Locating a crystal of specified band gap among films that contain scandium

This entry seeks a crystal with a band gap of 1.509 eV, within 0.070 eV, among 13 films that contain scandium. Each candidate is calculated in turn with PBE, using VASP 6.6.1.

The table below lists the mean nearest-neighbour distance for each candidate, taken from earlier calculations.

| candidate | crystal structure | film | mean nearest-neighbour distance (Å) |
|---|---|---|---|
| ScCuTe2(11-20) | P3m1 | 6.3 Å | 2.656 |
| ScNb(11-20) | WC type | 9.2 Å | 2.778 |
| ScCu2IN2(100) | I-4m2 | 6.1 Å | 2.128 |
| GdScSb2(001) | – | 12 Å, Gd at the surface | 2.955 |
| ScCoTe(110) | half-Heusler | 6.4 Å | 2.522 |
| ScInN2(11-20) | – | 7 Å, Sc at the surface | 2.066 |
| ScAl4N5(10-10) | – | 14 Å, Sc at the surface | 1.906 |
| Sc2InN3(110) | I4/mmm | 6.9 Å | 2.221 |
| YScIn2N4(010) | C2/m | 8.4 Å | 2.233 |
| ScNiSi(010) | Pnma | 8.0 Å | 2.441 |
| ScAlO3(11-20) | R3c | 7.7 Å | 1.895 |
| YScN2(100) | P4/nmm | 6.7 Å | 2.161 |
| YSc2GaN4(110) | – | 10 Å, Ga at the surface | 2.166 |

In earlier results for films that contain scandium, those with a larger mean nearest-neighbour distance have mostly shown a smaller band gap. The search makes use of this. The first calculation, for ScCoTe(110), yields 0.000 eV. With the result below the target, ScInN2(11-20) follows, having a mean nearest-neighbour distance of 2.066 Å, which is smaller. Its result is 1.286 eV. From the last two results, a linear estimate suggests a mean nearest-neighbour distance of about 1.987 Å. The remaining candidate nearest to this is ScAl4N5(10-10) (1.906 Å), giving 1.650 eV. Outcome: no match found. The results gathered, taken together with the rule that steered the search, place the mean nearest-neighbour distance of the wanted crystal between 1.906 Å and 2.066 Å. No remaining candidate has a mean nearest-neighbour distance in that interval. Closest result: ScAl4N5(10-10), with 1.650 eV.